For AlInSe2 (Cm), the mean nearest-neighbour distance depends on the strain along [100] under uniaxial stress. We look for the setting that gives 2.5738 Å, within 0.0010 Å, using PBE+D3(BJ) in the unnamed code. The available settings are limited to -2, -1, 0, +1 and +2 %. Other settings cannot be computed.

The search begins at +2 %, and this run gives 2.5809 Å. Here the result is too high. Since stretching a crystal usually moves its atoms apart, we can tell where to look rather than guess. The next run uses +1 %, and it yields 2.5737 Å.

We are now within the tolerance, and the search is complete. If we interpolate between the runs, 2.5738 Å is reached exactly at roughly +1.01 %.